Here we look for the biaxial strain in the (001) plane at which the band gap of Sr2MgWO6 (Fm-3m) equals 4.47 eV, within 0.01 eV, based on HSE06@PBE calculations in GPAW 26.7.0. The crystal structures were relaxed with r2SCAN before these calculations. Runs are available only at the following settings: 0, +1.2, +2.4 and +3.6 %.

The first calculation is done at 0 % and comes out at 4.66 eV.
Since the first value, taken at one end of the available settings, was too high, the remaining candidates all lie on a single side. Next comes +1.2 %, and it gives 4.59 eV.
A straight line through the last two runs reaches the target at about +3.3 %. The nearest available setting is +3.6 %, which gives 4.47 eV.
That is within the tolerance, so the search ends here.